Which of 11 crystals that contain gallium has an estimated Vickers hardness of 13.77 GPa, within 0.30 GPa? The estimated Vickers hardness is calculated with PBE in the unnamed code, one candidate at a time. The table below gives the mean nearest-neighbour distance of every candidate, taken from earlier calculations.

```
candidate             mean nearest-neighbour distance (Å)
GaInAsP (I2_12_12_1)                                 2.47
Al3GaIn2N6 (P1)                                      1.96
Al2Ga3As4P (R3m)                                     2.45
Ga7Sb3As2P2 (P1)                                     2.48
GaAlAs2 (R3m)                                        2.48
Al2GaB3P6 (Cm)                                       2.09
GaIn4Sb5 (I-4m2)                                     2.83
Ga2AsP (Cm)                                          2.41
AlGa5As6 (R3)                                        2.48
Ga3In2N5 (C2)                                        2.01
AlGa2SbAs2 (Pm)                                      2.51
```

For crystals that contain gallium, earlier results suggest that a larger mean nearest-neighbour distance usually comes with a lower estimated Vickers hardness, so the choice follows that trend.

1. The search begins with Al2GaB3P6, and the result is 11.07 GPa.
2. Since the value falls short of the target, we turn to a crystal with a smaller mean nearest-neighbour distance, Al3GaIn2N6 (1.96 Å). Its result is 13.86 GPa.

With a result this close to 13.77 GPa, this crystal is the one looked for, and the search is complete.